Adjusting share of Ru replaced by Ir to bring Ru (hcp) to a target mean nearest-neighbour distance

For Ru (hcp) I look for the share of Ru replaced by Ir that brings the mean nearest-neighbour distance to 2.6809 Å, give or take 0.0040 Å, using SevenNet-0 in SevenNet 0.13.0. I can only run the calculations at 0, 25, 50, 75 and 100 %.

I start at 100 %, which gives 2.7351 Å. Result of the first run too high, and that run used the extreme setting at its end of the range. So I can only move one way. 50 % gives 2.6801 Å. This is close enough to 2.6809 Å, and the search ends. By interpolation between runs, I put the exact crossing of 2.6809 Å at about 50.7 %.